Which of 11 crystals that contain phosphorus has a density of 4.9 g/cm³, within 0.1 g/cm³? We calculate the density with PBE in Quantum ESPRESSO, one candidate at a time.

For every candidate, the mean atomic mass is already known. The table lists it.

| candidate | mean atomic mass (u) |
|---|---|
| Ga3AsPN (P3m1) | 54.85 |
| NaAl2P (P6_222) | 26.98 |
| Ba3ZnP2S (P4/mmm) | 81.63 |
| AlInAsP (R3m) | 61.92 |
| AlTlAsP (P3m1) | 84.31 |
| Al3SbAsP (Imm2) | 51.43 |
| CuRu2P2I2 (F-43m) | 83.06 |
| AlPO4 (P3_121) | 20.33 |
| InBAsP (Pmm2) | 57.88 |
| LaZn2PC (P4mm) | 62.53 |
| In3Sb2P (I-4m2) | 103.16 |

For crystals that contain phosphorus, earlier results suggest that a higher mean atomic mass usually goes with a higher density. This helps us decide which candidate to try.

We start with In3Sb2P. The calculation gives 5.2 g/cm³. The result is above the target. Following the rule of thumb, we move to a lower mean atomic mass and choose CuRu2P2I2 (83.06 u), which gives 6.4 g/cm³. The rule of thumb did not hold for CuRu2P2I2, whose result moved away from the target. Other things besides the mean atomic mass play a role, so the search goes on. To bring the value down toward the target, we try Ga3AsPN, with a lower mean atomic mass of 54.85 u. The result is 4.9 g/cm³. We are now close enough to the target of 4.9 g/cm³, and this crystal is the one we wanted.